## Finding the strain along [010] under uniaxial stress at which SiGe6Pb (Amm2) reaches a target mean nearest-neighbour distance

Using PBEsol in SIESTA, we search for the strain along [010] under uniaxial stress at which the mean nearest-neighbour distance of SiGe6Pb (Amm2) equals 2.515 Å to within 0.001 Å. In answering this, we are restricted to the settings at which a run can be made, namely -1.6, -0.8, 0, +0.8 and +1.6 %.

Our first run is made at +0.8 % and returns 2.513 Å. So far the result is too low. Physics tells us that stretching a crystal usually moves its atoms apart, and following that hint we move to +1.6 %, where the value comes out at 2.515 Å. This meets the target of 2.515 Å within the tolerance, which brings the search to an end.